We look for the pressure that brings the band gap of K3LiO2 (Pn-3m) to 2.00 eV, to within 0.03 eV, calculating with LDA in ABINIT 10.8.3. The crystal structures had been relaxed with r2SCAN before these calculations. Only the settings 0, 4, 8, 12 and 16 GPa were available for the calculations.

We start at 0 GPa, which gives 1.55 eV. Because the starting setting was already at the edge of the range, a result that is too low leaves the search with only one direction to move in. Trying 8 GPa next gives 1.94 eV.

The last step went the right way but not far enough, so we go further, to 12 GPa. It gives 2.08 eV. The settings 8 GPa and 12 GPa are neighbours, and the target of 2.00 eV lies between their results, yet neither result falls within the tolerance. The closer of the two is 8 GPa, with 1.94 eV. A straight line between the two results reaches 2.00 eV at about 9.7 GPa.